At what thickness of a film with (111) faces does the mean nearest-neighbour distance of Fe3Ni (Cu3Au type) reach 2.4459 Å, within 0.0001 Å? Calculations with EAM in LAMMPS were used to find out. Calculations are available only at the following settings: 4, 6, 8 and 10 Å.

At 4 Å, the starting point, the result is 2.4390 Å. The first run sat at one end of the available settings and its value came out too low. That leaves only the settings on one side, so the next run uses 8 Å, which gives 2.4462 Å. Because the target lies between what 4 Å and 8 Å gave, we chose 6 Å, which sits between the two, and got 2.4459 Å. This is within the tolerance of the target, so the search stops here after three runs.